We want the share of Hf replaced by Zr at which Hf3N4 (Fd-3m) has a band gap of 0.662 eV, within 0.010 eV. The calculations for this are done with PBEsol in GPAW. One practical point before we go on: calculations can be done only at 0, 33.3, 66.7, 83.3 and 100 %.

At 83.3 %, the first calculation gives 0.527 eV. This value is below the target. With only one run, we cannot yet tell which direction helps, so we try 66.7 % next and get 0.565 eV.

A linear estimate based on the last two runs points to about 24 %. At 33.3 %, the nearest available setting, the result is 0.656 eV. That is close enough to the target of 0.662 eV, so the search stops here after three runs.